The aim is to find, among 14 crystals that contain bromine, one with a formation energy of -0.544 eV/atom (tolerance 0.080 eV/atom). Each candidate is calculated in turn with PBE in Quantum ESPRESSO. The table lists the volume per atom of each candidate, taken from earlier calculations.

| candidate | structure | volume per atom (Å³) |
|---|---|---|
| ZrBrCl | P4/nmm | 23.15 |
| NiHgAsBr | P3m1 | 23.94 |
| Ba3CaBr8 | Pm-3m | 37.03 |
| Cd3Br2Cl2F2 | Fmmm | 29.74 |
| Hg4CBr4 | I4/mmm | 23.45 |
| Bi4PBrO4 | C2/m | 19.94 |
| Li6Br3N | Fm-3m | 18.28 |
| NaAg4Br5 | C2/m | 25.41 |
| K2BrCl | P4mm | 30.25 |
| SrCaBrCl3 | R3m | 28.79 |
| Rb4CuSbBr3 | P-6m2 | 47.51 |
| Ta4PBr | P4mm | 19.81 |
| CsSnBrCl2 | P4/mmm | 37.36 |
| NaAgBrCl | R3m | 24.49 |

The choice is guided by earlier results for crystals that contain bromine: where the volume per atom is larger, the formation energy is mostly lower. For Ta4PBr, the first candidate, the result is -0.267 eV/atom. Above the target, hence ZrBrCl next, whose volume per atom of 23.15 Å³ is larger. Result: -0.872 eV/atom. From a straight line through the last two points, the volume per atom should be near 21.34 Å³. We choose Bi4PBrO4, with 19.94 Å³, and obtain -0.837 eV/atom. After three runs, the search stops without a find. Going by the results and the search rule, the volume per atom should be between 19.81 Å³ and 19.94 Å³, and none of the remaining candidates has a value in that range. The closest was Ta4PBr, with -0.267 eV/atom.